Search among 10 films that contain oxygen for an electron affinity of 1.452 eV (tolerance 0.090 eV). Each candidate run separately, PBE in GPAW 26.7.0. Relaxation was done separately, with LDA. Earlier calculations give the following band gap for the candidates.

| candidate | crystal structure | film | band gap (eV) |
|---|---|---|---|
| GeO2(0001) | P3_121 | 5.6 Å | 2.277 |
| MgO(001) | rock salt | 8.3 Å | 3.684 |
| TiO2(001) | P4_2/mnm | 7.3 Å | 1.550 |
| HfSiO4(010) | Cmmm | 12.9 Å | 1.686 |
| TiSnO4(100) | I-4m2 | 7.6 Å | 2.809 |
| ZrTiO4(100) | I-4m2 | 5.8 Å | 2.674 |
| Li2NbBiO6(11-20) | R-3 | 10.3 Å | 1.153 |
| HfSnO4(100) | Cmmm | 10.1 Å | 1.160 |
| ZrHfO4(010) | Pc | 15.0 Å | 3.538 |
| ZnSnO3(001) | C2/m | 5.8 Å | 2.032 |

Earlier results for films that contain oxygen show that a larger band gap mostly goes with a smaller electron affinity. This guides the choice of candidates here. Li2NbBiO6(11-20) first. Result 5.958 eV. Above target. The next candidate, ZrHfO4(010), has a larger band gap of 3.538 eV and returns 3.584 eV. Too high, so the search moves to a larger band gap. MgO(001), with 3.684 eV, gives 1.474 eV. This crystal fits. No further candidates checked.